The question here is which biaxial strain in the (0001) plane sets the density of states near the Fermi level of CrSeS (P3m1) to 0.593 states/eV per atom, within 0.005 states/eV per atom, and we answer it with LDA calculations in SIESTA. We use crystal structures that were relaxed beforehand with rev-vdW-DF2. Only the settings -4.5, -3, -1.5 and 0 % are open to calculation.

The search begins at 0 %, where the result is 0.583 states/eV per atom. A first result below the target at the outermost setting leaves only one direction open. The search therefore turns to -1.5 % and finds 0.595 states/eV per atom. This lies within the tolerance of the target, so the search ends. The runs, interpolated, give about -1.25 % for exactly 0.593 states/eV per atom.